Search among crystals that contain gallium for a set band gap

Task: find which of 12 crystals that contain gallium has a band gap of 3.095 eV, within 0.100 eV. The band gap is calculated for one candidate at a time, with r2SCAN in GPAW. The input structures had already been relaxed using PBE. Candidates and their known mean atomic mass:

| candidate | structure | mean atomic mass (u) |
|---|---|---|
| Al2GaInP4 | P-42m | 45 |
| Al4Ga2SbAs4P | C222 | 58 |
| Ga3AlN4 | P3m1 | 37 |
| ScGa2InO6 | Cm | 40 |
| Al2GaSbAs2 | I-4m2 | 66 |
| Ga5InSb3P3 | Cm | 77 |
| Al2Ga2InAs5 | Cm | 68 |
| GaAlN2 | R3m | 31 |
| Ga2SbAs | P3m1 | 84 |
| GaCu3 | P6_3/mmc | 65 |
| Al2GaIn3As4P2 | C2 | 69 |
| Ga2GeC | P6_3/mmc | 56 |

The choice follows a trend seen in earlier results. For crystals that contain gallium, those with a higher mean atomic mass mostly have a smaller band gap.

Run 1 is ScGa2InO6. The band gap comes out at 2.468 eV.

Too low. We choose GaAlN2, with a lower mean atomic mass of 31 u. It gives 3.151 eV.

That matches the target of 3.095 eV. This is the crystal sought.